Pressure needed for a given mean nearest-neighbour distance in InSe (P6_3/mmc)

The aim is to find the pressure at which InSe (P6_3/mmc) has a mean nearest-neighbour distance of 2.621 Å, within 0.002 Å. Method: HSE06+D3 in VASP 6.6.1. Calculations can be done at 0, 0.5, 1 and 2 GPa and at no other setting.

First run: 0 GPa, result 2.639 Å.

The value so far is too high. Since pressure usually brings the atoms closer together, the next setting is 1 GPa. It gives 2.627 Å.

The last step went the right way but not far enough. At 2 GPa, further on, the result is 2.617 Å.

No available setting reaches 2.621 Å within the tolerance. The results for 1 GPa and 2 GPa, which are neighbours, enclose it. Of these, 2 GPa is closer, giving 2.617 Å. Drawing a straight line between them, the target is met near 1.60 GPa.